Screening crystals of three elements by effective electron mass

The task is to find which of 11 crystals of three elements has an effective electron mass of 3.1 mₑ, within 0.1 mₑ. The effective electron mass is calculated with rSCAN in VASP, one candidate at a time. The structures used here are not relaxed with the present method but had been relaxed earlier with PBE.

Earlier calculations give the minimum direct gap of every candidate. These values are collected in the following table.

| candidate | structure | minimum direct gap (eV) |
|---|---|---|
| YGaN2 | P3m1 | 1.375 |
| In2SiO5 | Pnma | 2.733 |
| TiSiO4 | P6_3mc | 4.400 |
| ScAl3O6 | Pm | 3.740 |
| SnPbO3 | cubic perovskite | 2.800 |
| Al3InO6 | Pm | 2.419 |
| ZnGeN2 | Pna2_1 | 2.054 |
| Al4Sb3As | P3m1 | 0.564 |
| TiSiO4 | F-43m | 4.602 |
| Ge5SnN8 | Pm | 1.782 |
| RuTeSe | Pmn2_1 | 1.056 |

The choice is guided by what earlier results show for crystals of three elements: a larger minimum direct gap usually comes with a larger effective electron mass. We begin with RuTeSe and obtain 0.8 mₑ. Too low. Following the rule of thumb, we choose ScAl3O6, whose minimum direct gap of 3.740 eV is larger, and find 0.6 mₑ. With ScAl3O6 the value moved the wrong way. The minimum direct gap guides the search, but it does not decide everything, and we carry on. Since the value is too low, the next candidate is TiSiO4 (F-43m), with a larger minimum direct gap of 4.602 eV. Its result is 4.2 mₑ. The two latest results, taken on a straight line, point to a minimum direct gap of roughly 4.339 eV. We choose TiSiO4 (P6_3mc), whose minimum direct gap of 4.400 eV is the nearest remaining, and obtain 3.1 mₑ. This crystal satisfies the search, which ends here after four runs.